# Volume per atom of Zr3HfS8 (C222) as a function of share of S replaced by Se

Calculations with r2SCAN, performed in VASP, are used to determine the share of S replaced by Se at which Zr3HfS8 (C222) attains a volume per atom of 26.4 Å³, within 0.1 Å³. No settings other than 0, 25, 50, 87.5 and 100 % are accessible to calculation.

The first run, at 50 %, gives 25.3 Å³. The value lies below the target. To establish the direction, a second run is made at 100 %, with the result 26.8 Å³. Drawing a straight line through the two latest results gives about 87 % for the target. The run is made at 87.5 %, the nearest available setting, and yields 26.4 Å³. This result lies within the tolerance, and the search ended.